At what strain along [001] under uniaxial stress does the minimum direct gap of TaVMoO8 (Cm) come to 1.931 eV, within a tolerance of 0.004 eV? This is settled by calculations at the r2SCAN level in the unnamed code. Calculations are, however, available only at -2, -1, 0, +1 and +2 %, so the answer must be drawn from these settings alone.

The calculation at -1 % returns 1.884 eV.
The value falls short of the target. Since one run alone does not reveal the direction of change, a further calculation is performed at +1 %, yielding 1.848 eV.
The last step went the wrong way, so the next run is at -2 %, on the other side. It gives 1.929 eV.
With the target met to within the tolerance, nothing further is required.